Finding the pressure that gives Sc2Ge2O7 (C2/m) its wanted refractive index at 193 nm

This search targets a refractive index at 193 nm of 2.110, within 0.004, for Sc2Ge2O7 (C2/m). The variable is the pressure, and HSE06 calculations in VASP supply each value. Runs are available at 0, 3, 6 and 9 GPa and at no other settings.

Starting at 0 GPa, we find 2.198. With the first run at the edge of the range and its value too high, every remaining candidate lies on one side. The search turns to 3 GPa and obtains 2.157. The linear estimate from the last two runs points to about 6.4 GPa. We run the nearest available setting, 6 GPa, and obtain 2.128. The two most recent runs define a straight line that meets the target at about 7.9 GPa. The run at 9 GPa, the nearest available setting, gives 2.110. The value now falls within the tolerance, which ends the search after four runs.